# Tuning the volume per atom of PdPt5Ge3 (Amm2) by pressure

For PdPt5Ge3 (Amm2), the pressure is varied until the volume per atom is within 0.050 Å³ of 14.830 Å³. The runs use PET-MAD-S 1.6 in UPET. The available settings are limited to 0, 4, 8 and 12 GPa.

Starting at 0 GPa, the result is 15.597 Å³. So far the result is too high. It is known that pressure lowers the volume per atom. This points to 4 GPa as the next setting, and it gives 15.160 Å³. Fitting a straight line to the last two results puts the target near 7.0 GPa. The run is made at 8 GPa, the nearest available setting, giving 14.855 Å³. The value falls inside the tolerance, which ends the search.